Finding a wanted Debye temperature within crystals that contain tantalum

The target was a Debye temperature of 349.51 K, within 10.00 K, among 13 crystals that contain tantalum. Calculations used PBEsol in VASP, one candidate at a time.

For reference, the candidates' volumes per atom from earlier calculations were as follows.

```json
[
  {"candidate": "TaMo2 (I4/mmm)", "volume per atom (Å³)": 16.03},
  {"candidate": "Ta2AsP (P-6m2)", "volume per atom (Å³)": 16.26},
  {"candidate": "TaW2Mo (Pmmm)", "volume per atom (Å³)": 16.01},
  {"candidate": "SrTaNO2 (P4mm)", "volume per atom (Å³)": 13.29},
  {"candidate": "TaNbNi2 (P4/mmm)", "volume per atom (Å³)": 13.81},
  {"candidate": "TaNbMo2 (P2/m)", "volume per atom (Å³)": 16.33},
  {"candidate": "Sr2HfTaO6 (P4/mmm)", "volume per atom (Å³)": 13.37},
  {"candidate": "TaSe4 (P4/mcc)", "volume per atom (Å³)": 22.04},
  {"candidate": "Ta2Si (I4/mcm)", "volume per atom (Å³)": 15.83},
  {"candidate": "ScTaO4 (P2_1)", "volume per atom (Å³)": 10.81},
  {"candidate": "TaB (rock salt)", "volume per atom (Å³)": 11.88},
  {"candidate": "Ta2SbAsO8 (P1)", "volume per atom (Å³)": 13.01},
  {"candidate": "TaNbBi2 (Imm2)", "volume per atom (Å³)": 22.35}
]
```

For crystals that contain tantalum, earlier results indicated that the Debye temperature was mostly lower when the volume per atom was larger. Candidates were picked on that basis.

The search began with TaSe4, which gave 261.23 K. Too low. A smaller volume per atom was sought, and TaNbMo2, at 16.33 Å³, gave 343.52 K. This crystal met the target, so the search stopped here.